At which pressure does the Fermi velocity of In (I4/mmm) come to 14.61 ×10⁵ m/s, within a tolerance of 0.05 ×10⁵ m/s? To answer this, a series of PBE calculations was run in VASP. Calculations are available only at 0, 1, 2, 3 and 4 GPa, so the answer can be given only in terms of these settings.

Starting at 2 GPa, the first run returns 14.86 ×10⁵ m/s. With the value too high and only one point available, it is unclear which way the setting should move, so a further run is made at 0 GPa, where the result is 14.32 ×10⁵ m/s. From a straight line through the last two results, the target should be reached at about 1.1 GPa, and the run at the nearest available setting, 1 GPa, yields 14.61 ×10⁵ m/s. With this value inside the tolerance, the search is complete, having taken three runs in total.